## Matching a wanted effective hole mass within crystals of two elements

Which of 11 crystals of two elements has an effective hole mass of 1.3 mₑ, within 0.1 mₑ? I worked through them one at a time with r2SCAN calculations in GPAW. I took the crystal structures from an earlier relaxation with r2SCAN+D3(BJ) and did not relax them again.

Earlier calculations give the minimum direct gap of each candidate, listed in the table below.

| candidate | structure | minimum direct gap (eV) |
|---|---|---|
| GaTe | C2/m | 1.339 |
| BrF3 | Cmc2_1 | 2.983 |
| AsI3 | R-3 | 2.442 |
| SO2 | Aea2 | 3.616 |
| MnS2 | P-1 | 0.434 |
| BaO | P4/nmm | 3.961 |
| PtO2 | CdI2 type | 2.274 |
| GaSe | R3m | 1.473 |
| AlTe | C2/m | 1.983 |
| HfSe2 | CdI2 type | 1.772 |
| HfS2 | CdI2 type | 2.209 |

Among crystals of two elements, a larger minimum direct gap has mostly gone with a larger effective hole mass in earlier results. I relied on that when picking candidates. First I calculated BrF3 and got 1.8 mₑ. With the value too high, the next candidate is HfS2, with a smaller minimum direct gap (2.209 eV). It yields 0.8 mₑ. Linearly, the last two results point to a minimum direct gap of about 2.596 eV. The nearest remaining crystal is AsI3 with 2.442 eV. It comes out at 1.3 mₑ. So this crystal is the answer, after three runs.